Matching a set refractive index within a group of crystals of two elements

Search over 8 crystals of two elements for a refractive index of 2.045 within 0.010. Method: r2SCAN+D4 in the unnamed plane-wave code, one candidate per run. Structures: relaxed with r2SCAN before these calculations. Earlier calculations give the band gap of each candidate:

| candidate | structure | band gap (eV) |
|---|---|---|
| ZnS | R3m | 2.76 |
| Ga2O3 | R-3c | 3.56 |
| ZnS | P6_3mc | 2.72 |
| Lu2O3 | C2/m | 4.39 |
| CdS | R3m | 1.58 |
| Al2O3 | C2/m | 5.58 |
| Ga2S3 | Cc | 2.33 |
| Ga2Te5 | I4/m | 1.30 |

For crystals of two elements, earlier results link a larger band gap mostly to a lower refractive index. The next candidate is picked accordingly. First: Ga2Te5, giving 3.476. Too high. Next is Al2O3, whose band gap is larger (5.58 eV). Result: 1.732. By a straight line through the last two results, the target lies at a band gap of about 4.81 eV, so Lu2O3 (4.39 eV) is next: 2.038. This crystal is therefore the answer, found after three runs.